Using PBE in VASP 6.6.1, the density is calculated for one candidate after another, in order to find which of 10 crystals that contain oxygen reaches 7.0 g/cm³ within 0.1 g/cm³. Already known for all candidates is the mean atomic mass, listed in the table below.

\begin{tabular}{lrr}
\hline
candidate & structure & mean atomic mass (u) \\
\hline
CsLaHf2O6 & P4/mmm & 72.48 \\
Al2GaIn3O9 & P-3m1 & 40.81 \\
ScPb2BiO6 & P4/mmm & 76.43 \\
LiAuO & I4/mmm & 73.30 \\
NaCoO2 & C2/m & 28.48 \\
SrLi2TaNbO7 & I4mm & 40.61 \\
Ba2MoPbO6 & P4/mmm & 67.38 \\
SrCaHfRuO6 & F-43m & 50.33 \\
CrInFeO4 & R3m & 40.95 \\
CaRuSeO2 & P4/mmm & 50.42 \\
\hline
\end{tabular}

The choice is guided by earlier results for crystals that contain oxygen: where the mean atomic mass is higher, the density is mostly higher as well. Starting with SrLi2TaNbO7, the calculated density is 5.6 g/cm³. The result lies below the target. The next choice is therefore CaRuSeO2, whose mean atomic mass of 50.42 u is higher. Its result is 5.1 g/cm³. Against the rule of thumb, the result for CaRuSeO2 lies further from the target. Evidently the mean atomic mass does not account for everything, and the search goes on. To raise the result, the search moves to a higher mean atomic mass: CsLaHf2O6, with 72.48 u, gives 8.3 g/cm³. A straight line through the last two results puts the target at a mean atomic mass of about 63.52 u. Of the crystals left, Ba2MoPbO6 comes nearest, with 67.38 u. It gives 7.1 g/cm³. The search is thus complete: this crystal meets the requirement within the tolerance.